We want to find the biaxial strain in the (10-10) plane at which CdTe (wurtzite) has a density of 5.65 g/cm³, with a tolerance of 0.01 g/cm³. To do this, we run PBEsol calculations in VASP 6.6.1 at several settings. Only a fixed set of settings is available for the runs, namely 0, +1, +2 and +3 %.

We begin at +1 % and obtain 5.76 g/cm³. The result so far is too high. Since stretching a crystal usually lowers its density, the next setting should lie on the side that corrects this, so we ran +2 %, which gave 5.71 g/cm³. A straight line through the last two runs reaches the target at about +3.2 %. The nearest available setting is +3 %, which gives 5.65 g/cm³. The value is within the tolerance, which completes the search after three runs.